### Reaching a set mean nearest-neighbour distance in Ga2In3Sb4As (R3m) by changing the biaxial strain in the (0001) plane

For Ga2In3Sb4As (R3m), which biaxial strain in the (0001) plane brings the mean nearest-neighbour distance to 2.6740 Å, within 0.0008 Å? We calculate it with r2SCAN, using VASP. Any run has to use one of -0.5, 0, +0.5 and +1 %. Settings in between are not available.

Run one, at 0 %: 2.6683 Å.

So far the result is too low. The physics helps here: stretching a crystal usually moves its atoms apart. Following that, we run +1 % and obtain 2.6790 Å.

The linear estimate from the last two runs is about +0.53 %. The nearest setting we can use is +0.5 %: 2.6736 Å.

The result matches 2.6740 Å within the tolerance, which ends the search after three runs.